We have 11 crystals of space group Cm and want one with a minimum direct gap of 1.13 eV, allowing 0.08 eV. Calculations with r2SCAN+rVV10 in VASP 6.6.1 are made for one candidate at a time. The atomic positions and cell shapes come from an earlier relaxation with rev-vdW-DF2.

The table below lists the mean atomic mass of each candidate, which is already known.

| candidate | mean atomic mass (u) |
|---|---|
| GaB3P2N2 | 24.0 |
| Sn3PbO4 | 78.4 |
| AlB5P2N4 | 16.6 |
| AlB3P2N2 | 18.7 |
| Sb2Te2Se | 115.5 |
| WMo3Te6Se2 | 116.3 |
| ZnGeSn2O4 | 54.9 |
| AlB5N6 | 13.8 |
| Ti2Tl2AsPSe10 | 87.5 |
| AlBN2 | 16.5 |
| MgGeSn2O4 | 49.8 |

Earlier results for crystals of space group Cm show that those with a higher mean atomic mass mostly have a smaller minimum direct gap. We use this to guide the choice.

Starting with Sn3PbO4, we obtain 1.73 eV. The value lies above the target. Moving to a higher mean atomic mass, we calculate Sb2Te2Se, whose mean atomic mass is 115.5 u, and get 0.15 eV. Joining the last two results by a straight line, we expect the target at a mean atomic mass near 92.5 u. The closest remaining candidate is Ti2Tl2AsPSe10 (87.5 u), which gives 0.88 eV. With three runs completed, the search has found nothing, and it is worth seeing why it stops. The rule guiding the search, applied to the results so far, calls for a mean atomic mass between 78.4 u and 87.5 u when aiming at 1.13 eV. No untried candidate falls between those values. The closest we came was 0.88 eV, for Ti2Tl2AsPSe10.